A crystal with a density of 3.319 g/cm³, within a tolerance of 0.300 g/cm³, is sought among 10 crystals of space group P-6m2. Calculations are performed one crystal at a time, with PBE in the unnamed code.

The mean atomic mass of each candidate is already known and is listed below.

| candidate | mean atomic mass (u) |
|---|---|
| NbMoTe4 | 116.5 |
| LiH5 | 2.0 |
| W5C | 155.2 |
| GaBiTe2Se | 122.6 |
| KHfO2 | 62.4 |
| AlO2 | 19.7 |
| Fe5Pt | 79.1 |
| In | 114.8 |
| Ti2InB2 | 46.4 |
| KHfS2 | 70.4 |

In earlier results for crystals of space group P-6m2, the mean atomic mass and the density mostly rise together: a higher mean atomic mass goes with a higher density. This trend is used in selecting the next candidate.

Starting with LiH5, a value of 0.664 g/cm³ was obtained.

As the last result is too low, AlO2, with a higher mean atomic mass (19.7 u), was calculated next and gave 3.295 g/cm³.

The target of 3.319 g/cm³ is thereby met within the tolerance, and this crystal is identified as the one sought.